# Strain along [11-20] under uniaxial stress and the density of Ti2Nb3CrN6 (P3m1)

This section records a search for the strain along [11-20] under uniaxial stress at which the density of Ti2Nb3CrN6 (P3m1) equals 6.90 g/cm³ to within 0.01 g/cm³. All runs used PET-OMat-S in UPET. My runs can be set up at -2, -1, 0, +1 and +2 % and nowhere else.

The first run, at 0 %, gives 6.95 g/cm³. So far the value is too high. Since stretching a crystal usually lowers its density, I moved to +2 %, which gives 6.90 g/cm³. This is within the tolerance, so I ended the search here.